Which share of Se replaced by S brings the lattice parameter b of Bi2TeSe2 (R-3m) to 4.176 Å, within 0.004 Å? Calculations with rev-vdW-DF2, done in VASP 6.6.1, settle this. The available settings are 0, 33.3, 66.7, 83.3 and 100 %. No other setting can be run.

Start at 83.3 %. The run gives 4.190 Å. The value is too high. One run does not show the direction. A second run at 66.7 % gives 4.204 Å.

Drawing a straight line through the last two results points to about 100 %. The next run is at 100 %, the nearest possible. It gives 4.176 Å. At 100 %, the result is 4.176 Å. The target is met after three runs.